Here's the question. At what share of Ti replaced by Mo does the bulk modulus of Ti3Co2Si3 (Cmcm) reach 195.13 GPa, within 3.00 GPa? We answer it with SevenNet-l3i5 calculations in SevenNet. Runs are possible at 0, 33.3, 66.7, 83.3 and 100 %. That's the full list.

Let's begin at 66.7 %. We get 204.48 GPa. We're above the target. Which way to move? One run can't say. So we try 33.3 %, and get 196.80 GPa. That is close enough to 195.13 GPa. The search is done after two runs.